Looking for a Debye temperature of 317.5 K within 8.0 K among 8 crystals that contain hydrogen, calculating one candidate at a time with PBEsol+D3 in SIESTA 5.4.2. Below is the mean nearest-neighbour distance per candidate, as found in earlier calculations.

| candidate | mean nearest-neighbour distance (Å) |
|---|---|
| KNa3H4 (Pm-3m) | 2.51 |
| NaH (rock salt) | 2.37 |
| Ca4H7F (P-43m) | 2.31 |
| KNaH2 (P4/mmm) | 2.62 |
| Ca4H3F5 (P-43m) | 2.33 |
| KH (rock salt) | 2.78 |
| K3NaH4 (Pm-3m) | 2.71 |
| Rb4HCl3 (P4/mmm) | 3.15 |

Earlier results for crystals that contain hydrogen show that those with a larger mean nearest-neighbour distance mostly have a lower Debye temperature, which helps pick the next candidate.

Run 1 is Ca4H7F, and the Debye temperature comes out as 580.5 K. Since the value exceeds the target, the next candidate is KH, whose mean nearest-neighbour distance is larger at 2.78 Å. Its result is 313.4 K. This one fits 317.5 K within the tolerance, so the search ends here after two runs.